We look for a crystal among 13 films that contain rubidium with an electron affinity of 1.128 eV, to within 0.070 eV. Each run covers one candidate, with PBE0@PBE in GPAW 26.7.0. All calculations use structures relaxed with PBEsol.

The table lists the band gap of each candidate as obtained in earlier calculations.

```
candidate          crystal structure                    film  band gap (eV)
RbAsC2N2(100)                      –  9 Å, As at the surface          3.886
Rb2LiRhCl6(10-10)              P-3m1                  17.9 Å          4.132
RbSO2F(001)                   P2_1/m                  20.4 Å          6.438
Rb4HCl3(110)                  P4/mmm                  16.2 Å          4.512
RbCl(001)                  rock salt                  13.1 Å          6.811
RbBa2PCl2(11-20)               P-6m2                   6.7 Å          1.703
RbC2N3(100)                        –   9 Å, N at the surface          6.399
Rb4PdPtC4(11-20)               P-3m1                   8.0 Å          2.363
RbPC2N2(100)                       –   9 Å, P at the surface          4.533
RbKCl2(11-20)                   R-3m                   4.5 Å          6.525
RbYCdAs2(010)                 Cmc2_1                  22.5 Å          1.655
Rb2S(010)                       Pnma                   7.6 Å          2.944
Rb2K3Cl5(010)                   C2/m                   5.3 Å          6.198
```

Among films that contain rubidium, a larger band gap has mostly gone with a smaller electron affinity in earlier results, and the choice follows this. The first calculation, for RbBa2PCl2(11-20), gives 1.465 eV. The result is above the target, so the next candidate has a larger band gap. Rb2S(010), at 2.944 eV, gives 0.976 eV. A straight line through the last two results puts the target at a band gap of about 2.558 eV. Of the remaining candidates, Rb4PdPtC4(11-20) comes nearest (2.363 eV) and gives 1.406 eV. The search has ended without a match. The results so far and the search rule put the wanted band gap between 2.363 eV and 2.944 eV, but no untried candidate falls in that range. The closest result came from Rb2S(010), with 0.976 eV.